# Finding the biaxial strain in the (001) plane that gives RbCdSb (P4/nmm) the wanted maximum zone-centre phonon frequency without LO shift

We looked for the biaxial strain in the (001) plane at which the maximum zone-centre phonon frequency without LO shift of RbCdSb (P4/nmm) comes to 141.80 cm⁻¹, give or take 0.50 cm⁻¹. All runs were done with r2SCAN in GPAW. The available runs cover -1.2, 0, +1.2 and +2.4 %, and nothing in between or beyond.

We start at +1.2 %, which gives 134.91 cm⁻¹. Too low so far. To see which way the value moves, we add a run at −1.2 %, which gives 142.01 cm⁻¹. This is close enough to the target of 141.80 cm⁻¹, and the search ends after two runs. An interpolation between the runs puts the exact value of 141.80 cm⁻¹ at about −1.13 %.